We ask which of 11 crystals that contain barium has a formation energy of −0.744 eV/atom, within 0.090 eV/atom, and calculate the formation energy one candidate at a time with PBEsol in GPAW 26.7.0.

The following table collects the mean nearest-neighbour distance of the candidates, taken from earlier calculations.

| candidate | structure | mean nearest-neighbour distance (Å) |
|---|---|---|
| BaCdPF | P4/nmm | 2.655 |
| BaZr2SnO6 | Pmm2 | 2.147 |
| BaNiTeS | Pmm2 | 2.613 |
| Ba2TiNbO6 | Fm-3m | 2.180 |
| Ba3Zr3Sn2C2 | P-4m2 | 2.611 |
| BaSrSnPbO6 | F-43m | 2.231 |
| Ba3LaBi2 | Immm | 3.522 |
| BaAlS2F | P4/mmm | 2.395 |
| CsRbBa2I6 | Pmn2_1 | 3.474 |
| BaBiO3 | R-3 | 2.263 |
| Ba2NiWO6 | Fm-3m | 2.127 |

Among crystals that contain barium, a larger mean nearest-neighbour distance mostly goes with a higher formation energy, according to earlier results. The search uses this to pick the next candidate.

Our first calculation, on BaZr2SnO6, returns −2.941 eV/atom.

Since the value lies below the target, we choose a larger mean nearest-neighbour distance and calculate CsRbBa2I6 (3.474 Å), which gives −1.901 eV/atom.

The value falls short, so we move to Ba3LaBi2, with a larger mean nearest-neighbour distance of 3.522 Å. It returns −0.760 eV/atom.

The search ends with Ba3LaBi2, at −0.760 eV/atom, after three runs.